We seek, among 15 crystals of space group Cc, one with a band gap of 1.63 eV (tolerance 0.20 eV). Candidates are calculated one by one with PBEsol in Quantum ESPRESSO. Before these calculations, the structures were relaxed with PBE.

Each candidate's mean atomic mass is already available and is listed here.

```
candidate  mean atomic mass (u)
HfSi2N4                    41.5
Si5GeN8                    23.2
SiGeO4                     27.5
Au2PbS3                   116.2
ZrHf3N2                   109.1
GeSeS                      61.2
ScAl2N3                    23.5
Si2GeN4                    26.4
Ga2PbO4                    58.7
ScIn2N3                    52.8
Si5GeP8                    32.9
SiGeN2O                    28.9
Si5GeSb8                   84.8
Al3SbP2                    44.1
SiGeSnS6                   45.8
```

We are guided by earlier results for crystals of space group Cc: where the mean atomic mass is higher, the band gap is mostly smaller.

Candidate 1 is Si2GeN4, with a band gap of 3.18 eV. Above target, so the next candidate has a higher mean atomic mass. This is Ga2PbO4, at 58.7 u, giving 3.38 eV. Ga2PbO4 does not follow the rule of thumb: its result lies further from the target. Other factors besides the mean atomic mass matter, and we continue. Since the value exceeds the target, we choose a higher mean atomic mass: Si5GeSb8 (84.8 u), which gives 0.00 eV. Linearly, the target corresponds to a mean atomic mass of about 72.2 u. Among the remaining crystals, GeSeS, with 61.2 u, is nearest. It gives 1.72 eV. GeSeS meets the target with 1.72 eV, after four runs.